Task: find which of 9 crystals that contain potassium has an effective hole mass of 0.380 mₑ within 0.090 mₑ, calculating the effective hole mass with PBEsol in GPAW for one candidate at a time.

Known band gaps of the candidates, from earlier calculations:

```
candidate           band gap (eV)
RbK2BiCl6 (Fm-3m)             3.8
K2CdPbCl6 (P4/mmm)            0.8
Rb2KAsCl6 (Fm-3m)             3.4
K2Hg3Si2S8 (C2)               1.6
KSnP (P6_3mc)                 0.9
KScF4 (I-4m2)                 6.0
K2CuAsCl6 (Fm-3m)             0.4
CsK3S6 (Cm)                   1.3
K2AlInTe4 (I-42m)             1.2
```

In earlier results for crystals that contain potassium, band gaps and effective hole masses mostly rise together, a larger band gap going with a larger effective hole mass. This guides the choice.

1. For CsK3S6, tried first, the effective hole mass comes out at 2.664 mₑ.
2. Above the target, so a smaller band gap is needed: K2CuAsCl6, at 0.4 eV, gives 0.348 mₑ.

This matches 0.380 mₑ within the tolerance, so this crystal is the one looked for.